Problem: find the thickness of a hydrogen-capped film with (110) faces for which the band gap of SiGe (zinc blende) is 0.97 eV, within 0.03 eV. Method: calculations with PBE, carried out in GPAW. Runs are possible at 5.9, 9.9, 13.9 and 17.8 Å and at no other setting.

At 5.9 Å, the first calculation gives 1.55 eV.

Next comes 9.9 Å, which gives 1.11 eV. It is chosen because the first run, made at the extreme setting, gave a value that was too high, so only settings on the opposite side are left to try.

Since the last step helped but fell short, the next run goes further, to 13.9 Å, and gives 0.96 eV.

This meets the target: at 13.9 Å we obtain 0.96 eV, after three runs in total.